I am searching 13 crystals that contain chlorine for a bulk modulus of 6.22 GPa, within 0.90 GPa, calculating one candidate at a time with MACE-MPA-0+D3(BJ) in MACE 0.3.16.

From earlier calculations I already have the volume per atom of each candidate:

```
candidate           volume per atom (Å³)
Ga4N3Cl3 (Cm)                       19.5
CsRbNi2Cl6 (P-6m2)                  25.9
HfCdCl6 (R3)                        27.0
Rb2ZnNiCl6 (P-3m1)                  25.3
CuAgCl2 (P4/mmm)                    18.9
LiCl (wurtzite)                     20.2
ZrHfCl8 (P-1)                       28.1
SbAsI3Cl3 (P3)                      36.0
La2GeCl2 (R-3m)                     29.3
CsSnBr2Cl (P4/mmm)                  37.3
Cd3HgBr3Cl5 (Cm)                    27.1
Cu2ICl (P4mm)                       21.4
CsPbBr2Cl (P4/mmm)                  40.1
```

From what I have seen before for crystals that contain chlorine, the bulk modulus tends to fall as the volume per atom rises. I pick candidates on that basis.

1. First run: Cd3HgBr3Cl5, with a bulk modulus of 15.64 GPa.
2. To bring the value down I chose SbAsI3Cl3, whose volume per atom of 36.0 Å³ is larger. Its result is 6.45 GPa.

That matches 6.22 GPa within tolerance, so I have my crystal.